The question is which of 15 crystals that contain platinum reaches a maximum atomic spin moment of 0.737 μB, give or take 0.100 μB. Each candidate gets its own PBE calculation in CP2K 2026.2. Let's start from what we have: the density of states near the Fermi level of every candidate, known from earlier calculations.

| candidate | structure | DOS within 0.2 eV of the Fermi level (states/eV per atom) |
|---|---|---|
| FePt | P4/mmm | 0.7 |
| FeNiPtRe | Pmmm | 1.2 |
| Al2Co5Pt | R-3m | 0.9 |
| Ni2Pt | Immm | 1.5 |
| MnPtSb | half-Heusler | 0.3 |
| MnPtP | half-Heusler | 0.3 |
| Al5Co2PtRu2 | P4mm | 0.4 |
| Ni3Pt | C2/m | 1.5 |
| Fe2Pt3 | I4/mmm | 0.7 |
| MnAlPtSn | F-43m | 0.4 |
| HfCo2Pt2 | I4/mmm | 0.8 |
| FeNi6Pt | P4/mmm | 1.2 |
| NiPt2 | fluorite | 2.2 |
| Co2PtGe | Heusler | 1.1 |
| Fe5Co4Pt | P4/mmm | 0.6 |

Looking at earlier results for crystals that contain platinum, we see that a higher density of states near the Fermi level usually comes with a smaller maximum atomic spin moment. That tells us where to look.

The first candidate is MnAlPtSn, which gives 4.123 μB. The value being too high, the search turns to Ni2Pt, which has a higher density of states near the Fermi level (1.5 states/eV per atom). Its calculated value is 0.768 μB. That matches the target of 0.737 μB within the tolerance, so this crystal is the one we wanted.